# Search for the strain along [100] under uniaxial stress that sets the band gap of MgZnCdO3 (Imm2)

At what strain along [100] under uniaxial stress does the band gap of MgZnCdO3 (Imm2) reach 0.789 eV, within 0.006 eV? Calculations with PBE in VASP 6.6.1 are used to answer this. Calculations are available only at -3, -1.5, 0, +1.5 and +3 %.

A first calculation at 0 % gives 0.763 eV. The value is below the target. Since a single run gives no direction, a second run follows at +1.5 %, with 0.792 eV. This run is within the tolerance, and the search concludes after two runs.